Target: a minimum direct gap of 3.928 eV for GeO2 (rutile), within 0.030 eV. Variable: thickness of a film with (100) faces. Method: HSE06@PBE in GPAW 26.7.0. Structures: relaxed with r2SCAN prior to these calculations. The available settings are limited to 4.4, 6.6, 8.9 and 11.1 Å.

First run, at 8.9 Å: 4.037 eV. Too high. With one run the direction is unknown, so a second run is made at 11.1 Å: 3.911 eV. This meets the target of 3.928 eV within tolerance, so no further runs are needed.